The task is to find the pressure at which ZrB2 (P6/mmm) has a product of resistivity and mean free path of 22.861 ×10⁻¹⁶ Ω m², within 0.030 ×10⁻¹⁶ Ω m², using RPBE in VASP. The choice is limited to 0, 2.5, 5 and 10 GPa, since runs are possible only there.

At 0 GPa, the first run gives 23.015 ×10⁻¹⁶ Ω m².

At the first setting, which lies at one end of those available, the value is too high. It follows that the next candidate is 5 GPa. This run gives 22.657 ×10⁻¹⁶ Ω m².

The last two runs, joined by a straight line, point to about 2.2 GPa. At 2.5 GPa, the nearest available setting, the value is 22.851 ×10⁻¹⁶ Ω m².

The result is within the tolerance, and no further run is needed.